Calculations with r2SCAN in the unnamed plane-wave code determine the shear modulus of 14 crystals of space group P4/mmm, one at a time, until one comes to 97.56 GPa, within 6.00 GPa.

The table lists the mean nearest-neighbour distance of each candidate from earlier calculations.

| candidate | mean nearest-neighbour distance (Å) |
|---|---|
| BaSrBiCl | 3.36 |
| TiAl2Rh | 2.75 |
| Ba2NbAlO6 | 2.13 |
| ZrHfC2 | 2.34 |
| ZrAl6W | 2.73 |
| TaWGe4 | 2.72 |
| Al8CoCuRu2 | 2.46 |
| ScTiN2 | 2.17 |
| CoRuSi4 | 2.32 |
| NiCu2Ag | 2.60 |
| Ba3ZrSn2O9 | 2.24 |
| Sn3PbSe3S | 3.00 |
| Ti3Cu2Mo | 2.66 |
| NiAgIr2 | 2.66 |

For crystals of space group P4/mmm, earlier results link the mean nearest-neighbour distance to the shear modulus: where the mean nearest-neighbour distance is larger, the shear modulus is mostly lower. The choice of candidates follows this.

For Ti3Cu2Mo, the first candidate, the shear modulus comes out as 41.63 GPa.

With the value too low, the next candidate is CoRuSi4, with a smaller mean nearest-neighbour distance (2.32 Å). It yields 69.53 GPa.

Too low, so the search moves to a smaller mean nearest-neighbour distance. Ba2NbAlO6, with 2.13 Å, gives 112.73 GPa.

A linear estimate from the last two results gives a mean nearest-neighbour distance of about 2.20 Å. Of the remaining candidates, ScTiN2 (2.17 Å) is closest. It yields 190.82 GPa.

The result for ScTiN2 moved away from the target, against the rule of thumb. So the mean nearest-neighbour distance is not all that counts, and the search goes on. With the value too high, the next candidate is Ba3ZrSn2O9, with a larger mean nearest-neighbour distance (2.24 Å). It yields 101.48 GPa.

The search ends with this crystal, which meets the target of 97.56 GPa after five runs.